Here, 8 crystals that contain indium are candidates. One of them should have a density of 6.811 g/cm³, within 0.100 g/cm³. The candidates are calculated one by one with PBE, using the unnamed plane-wave code.

The mean atomic mass is already known for each candidate. It is listed below.

| candidate | mean atomic mass (u) |
|---|---|
| InSb2 (Pnnm) | 119 |
| Al2InAs3 (P3m1) | 66 |
| InTe3 (P6_3/mmc) | 124 |
| InTe2 (I4/mmm) | 123 |
| In3Cl2 (P-3m1) | 83 |
| In3P (Fm-3m) | 94 |
| AlIn2As2P (I4/mmm) | 73 |
| InSb (P1) | 118 |

Earlier results are available for crystals that contain indium. They show that those with a higher mean atomic mass mostly have a higher density, and the candidates are chosen accordingly.

A first calculation is made for Al2InAs3. It gives 4.289 g/cm³. Too low a value is found. Next comes InSb2, whose mean atomic mass is higher, at 119 u. The result is 6.158 g/cm³. This is too low. So a crystal with a higher mean atomic mass is taken next: InTe3, with 124 u. It gives 6.850 g/cm³. This crystal meets the requirement. The search is finished after three runs.